**Density of states near the Fermi level as a selection criterion within crystals of space group P-6m2**

This section describes a search among 11 crystals of space group P-6m2 for a density of states near the Fermi level of 0.76 states/eV per atom, within a tolerance of 0.03 states/eV per atom. Each candidate was calculated in turn with PW91 as implemented in GPAW. All structures were taken from an earlier relaxation with PBEsol. The following table gives the known mean atomic mass of each candidate.

```json
[
  {"candidate": "CrFeB4", "mean atomic mass (u)": 25.18},
  {"candidate": "MgBC", "mean atomic mass (u)": 15.71},
  {"candidate": "ZrTiN2", "mean atomic mass (u)": 41.78},
  {"candidate": "ZrWC2", "mean atomic mass (u)": 74.77},
  {"candidate": "Ca3TiAs2C", "mean atomic mass (u)": 47.14},
  {"candidate": "Co3Au3Sn2", "mean atomic mass (u)": 125.64},
  {"candidate": "MnFe3", "mean atomic mass (u)": 55.62},
  {"candidate": "Ca3TaAs2C", "mean atomic mass (u)": 66.15},
  {"candidate": "HfMoN2", "mean atomic mass (u)": 75.61},
  {"candidate": "HfTiN2", "mean atomic mass (u)": 63.59},
  {"candidate": "TaNbCo6", "mean atomic mass (u)": 78.43}
]
```

The choice is guided by earlier results for crystals of space group P-6m2: those with a higher mean atomic mass mostly also have a higher density of states near the Fermi level.

1. The first candidate is MnFe3, whose density of states near the Fermi level comes out as 1.23 states/eV per atom.
2. This is too high, so the next candidate should have a lower mean atomic mass. We chose MgBC, with a mean atomic mass of 15.71 u, which gives 0.16 states/eV per atom.
3. From the last two results, a straight line suggests a mean atomic mass of about 38.09 u. The nearest candidate still available is ZrTiN2, with 41.78 u, and its result is 0.28 states/eV per atom.
4. The result falls short of the target, which points to a crystal with a higher mean atomic mass. For Ca3TiAs2C, with 47.14 u, the value is 0.56 states/eV per atom.

After four runs, the search was stopped without a match. Read together with the selection rule, the computed values point to a mean atomic mass between 47.14 u and 55.62 u, but none of the remaining candidates lies in that range. Of all results, that of Ca3TiAs2C came closest, at 0.56 states/eV per atom.